Finding the biaxial strain in the (100) plane that gives NbAlO4 (Pnc2) a desired mean nearest-neighbour distance

Suppose we need the mean nearest-neighbour distance of NbAlO4 (Pnc2) to be 1.8767 Å, within 0.0007 Å. Calculations with PBEsol in Quantum ESPRESSO 7.5 tell us which biaxial strain in the (100) plane achieves this. Calculations are available only at the following settings: -2.25, -1.5, -0.75 and 0 %.

The first run, at 0 %, gives 1.8862 Å.

The value so far is too high. Since stretching a crystal usually moves its atoms apart, the next setting to try is -1.5 %, which gives 1.8769 Å. With that, the target is met within the tolerance, and the search ends.